At what biaxial strain in the (010) plane does the mean nearest-neighbour distance of GaIn2Sb2As (Imm2) come to 2.67 Å, within 0.01 Å? The runs below, done with r2SCAN in VASP, answer this. Keep in mind that we can run it at 0, +1.2, +2.4 and +3.6 %, and at no other setting.

At 0 %, the first calculation gave 2.62 Å. The value so far is too low. Since stretching a crystal usually moves its atoms apart, the next setting belongs on the side that corrects this, so I tried +2.4 %, which gives 2.65 Å. Going by a straight line through the last two points, the target should be reached near +4.0 %. The nearest available setting, +3.6 %, gave 2.67 Å. That meets the target within the tolerance, so there was no need to go further. In all, the search used three runs.